For In2AsP (P-4m2), the biaxial strain in the (001) plane giving a band gap of 0.366 eV within 0.005 eV is located by calculations with SCAN in VASP 6.6.1. Prior to these calculations, the structures were relaxed with PBEsol. Calculations are available only at the following settings: -0.5, 0, +0.5 and +1 %.

Run 1 is made at 0 % and gives 0.467 eV. The value is too high. One run does not indicate the direction, so a second run follows at -0.5 %, giving 0.473 eV. Since the result moved away from the target, the next setting, +1 %, lies on the other side. It gives 0.369 eV. The result agrees with the target of 0.366 eV within the tolerance, so no further runs were made.